CoPtO2 (R-3m): finding the right strain along [0001] under uniaxial stress for a target basal-plane Drude plasma energy

What strain along [0001] under uniaxial stress puts the basal-plane Drude plasma energy of CoPtO2 (R-3m) at 5.61 eV? Within 0.01 eV is good enough. We try settings one by one with r2SCAN in the unnamed code. The choices are 0, +0.75, +1.5 and +2.25 %. Those are the only settings we can run.

Let's begin at 0 %. We get 5.89 eV.

Too high at the extreme setting. So we can drop that end and look only the other way. +1.5 % is next. The result is 5.71 eV.

Put a straight line through those two points. The target sits at roughly +2.33 %. We run +2.25 %, the nearest setting, and get 5.61 eV.

Close enough to 5.61 eV. We can stop.